One at a time, 10 crystals that contain strontium are calculated with PBEsol+DMFT in w2dynamics until one reaches a maximum instantaneous d-shell moment of 1.19 μB, within 0.08 μB. Before these calculations, all structures had been relaxed with HSE06. DMFT describes the paramagnet at 600 K.

Earlier calculations provide these maximum lasting d-shell moments for the candidates:

| candidate | structure | max. lasting moment of a d shell (μB) |
|---|---|---|
| SrNiO2 | Cmcm | 1.795 |
| Sr2ScRuO6 | Fm-3m | 2.317 |
| SrSc2TiO6 | P4/mmm | 0.000 |
| SrCoGe2O6 | C2/c | 2.885 |
| Sr2ScRuO6 | C2/m | 2.332 |
| SrMnF6 | Fm-3m | 2.943 |
| SrMnTeO6 | P312 | 2.965 |
| SrNiO3 | P6_3mc | 0.004 |
| SrMnWO6 | P312 | 2.942 |
| SrNbNO2 | P4mm | 0.000 |

Among crystals that contain strontium, earlier results link a larger maximum lasting d-shell moment to a larger maximum instantaneous d-shell moment in most cases. The search uses this.

The first run, on SrCoGe2O6, yields 2.91 μB.

The value exceeds the target, which points to a smaller maximum lasting d-shell moment. SrNiO3, with 0.004 μB, gives 1.18 μB.

This is the crystal the search was looking for.